# Screening crystals of space group P-3m1 for a target Young's modulus

Which of 12 crystals of space group P-3m1 has a Young's modulus of 273.57 GPa, within 10.00 GPa? The candidates are calculated one by one with SevenNet-0 in SevenNet. The mean nearest-neighbour distance of each candidate is known from earlier calculations and is listed below.

```
candidate   mean nearest-neighbour distance (Å)
Sc3C2I                                     2.43
CuAuSn2                                    2.72
Ca3SeO2                                    2.56
Na3I2Cl                                    3.09
Sr3Hf2NbO9                                 2.23
HfTiN2                                     2.19
ZrAlMo4N6                                  2.16
TiNb2C3                                    2.22
Ba2SrTi3O9                                 2.17
HfTi2N3                                    2.17
Ti6C5N                                     2.15
Ca2PbCl6                                   2.91
```

For crystals of space group P-3m1, earlier results indicate that the Young's modulus is mostly lower where the mean nearest-neighbour distance is larger. The choice of the next candidate follows this. A first calculation for Sr3Hf2NbO9 yields 188.77 GPa. As the value falls short of the target, the next candidate is chosen with a smaller mean nearest-neighbour distance. This is ZrAlMo4N6 (2.16 Å), which yields 271.34 GPa. The result matches the target of 273.57 GPa, so this is the crystal that was looked for.